For CuI (zinc blende), the thickness of a film with (110) faces giving an ionisation energy of 4.870 eV (within 0.010 eV) is determined by PBEsol calculations in GPAW 26.7.0. Only the settings 6.3, 10.5, 14.7 and 18.9 Å are accessible to the calculations.

A first run at 10.5 Å gives 4.669 eV.

Too low, and the direction is not yet known. A probe at 6.3 Å gives 4.870 eV. The result is within tolerance, which ends the search after two runs.